Goal: a mean nearest-neighbour distance of 2.127 Å, within 0.020 Å, among 11 crystals that contain arsenic. Method PBEsol, program VASP 6.6.1, one crystal per run. Listed below: candidates and mean atomic mass (known beforehand).

\begin{tabular}{lr}
\hline
candidate & mean atomic mass (u) \\
\hline
AlGa2InAs4 (P-4m2) & 73 \\
Ga2In2Sb3As (Pm) & 101 \\
Mn2AsP (Pmc2\_1) & 54 \\
In8SbAs2P5 (R3m) & 84 \\
Al4GaSb3As2 (Cm) & 69 \\
B6Sb2AsP3 (Pm) & 40 \\
Zr2AlRh4As (R-3m) & 87 \\
Al6AsP5 (Pm) & 33 \\
Al4AsPN2 (I-42m) & 30 \\
Ga6Sb2AsP3 (P3m1) & 69 \\
ZnSnAs2 (Amm2) & 83 \\
\hline
\end{tabular}

Earlier results for crystals that contain arsenic show that a higher mean atomic mass mostly goes with a larger mean nearest-neighbour distance. This guides the choice of candidates here.

First candidate: Zr2AlRh4As. Mean nearest-neighbour distance: 2.629 Å. Too high, so the search moves to a lower mean atomic mass. Al6AsP5, with 33 u, gives 2.373 Å. Above target. The next candidate, Al4AsPN2, has a lower mean atomic mass of 30 u and returns 2.071 Å. Result of the search: none. The target was 2.127 Å, and the results together with the guiding rule narrowed the mean atomic mass of the wanted crystal to the range 30 u to 33 u. The untried candidates all lie outside it. Of the three runs made, the one for Al4AsPN2 came nearest, with 2.071 Å.